Finding the pressure that gives Si5Ge (Pmma) a desired lattice parameter b

We ask at which pressure the lattice parameter b of Si5Ge (Pmma) reaches 3.8884 Å, within 0.0030 Å, and answer this with SevenNet-0 calculations in SevenNet. Runs are available at 0, 1.5, 3 and 4.5 GPa and at no other settings.

Beginning at 1.5 GPa, we find 3.8670 Å.

The value so far is too low. Since pressure usually shortens the lattice parameters, the next run moved to 0 GPa, which gave 3.8879 Å. This is close enough to 3.8884 Å to satisfy the tolerance, and the search stops at this point.